Search for the strain along [001] under uniaxial stress that gives FeCo3Ni3Pd (P-4m2) a target transverse strain

At which strain along [001] under uniaxial stress does the transverse strain of FeCo3Ni3Pd (P-4m2) come to -0.438 %, within 0.090 %? Calculations with PBEsol, run in VASP 6.6.1, are used to answer this. No settings other than -2.4, -1.2, +1.2 and +2.4 % are available for runs.

The first run is made at +2.4 %. Result: -0.851 %. The value so far is too low. Since a crystal that is stretched in one direction usually shrinks across it, +1.2 % was run next. It gave -0.438 %. This result lies within the tolerance, so no further runs are needed. Total: two runs.